### Screening crystals that contain nitrogen for a target maximum zone-centre phonon frequency without LO shift

To find which of 11 crystals that contain nitrogen reaches a maximum zone-centre phonon frequency without LO shift of 979 cm⁻¹, to within 20 cm⁻¹, the candidates go through GFN1-xTB calculations in tblite one at a time.

The table shows the mean nearest-neighbour distance for every candidate, taken from earlier calculations.

| candidate | structure | mean nearest-neighbour distance (Å) |
|---|---|---|
| Si5PbN8 | Pm | 1.78 |
| Al5AsP3N | Imm2 | 2.30 |
| Al5GaP5N | Cm | 2.28 |
| Ga3InAsN3 | P3m1 | 2.11 |
| Al6GaAs6N | Cm | 2.29 |
| TiVCN | P4/mmm | 1.99 |
| YGa5N6 | Cm | 1.97 |
| B3SbN4 | Imm2 | 1.46 |
| Ti7MoN8 | P2/m | 2.04 |
| AlGa7As6N2 | R3 | 2.22 |
| Al2Ga4As5N | P3m1 | 2.35 |

The search is guided by earlier results for crystals that contain nitrogen, in which a larger mean nearest-neighbour distance usually came with a lower maximum zone-centre phonon frequency without LO shift. The search starts with Al5AsP3N, whose maximum zone-centre phonon frequency without LO shift turns out to be 438 cm⁻¹. That is too low, so the next candidate should have a smaller mean nearest-neighbour distance: YGa5N6, at 1.97 Å. It gives 594 cm⁻¹. The value is below the target, so the next choice is Si5PbN8, with a smaller mean nearest-neighbour distance of 1.78 Å, and it gives 968 cm⁻¹. Si5PbN8 meets the target with 968 cm⁻¹, after three runs.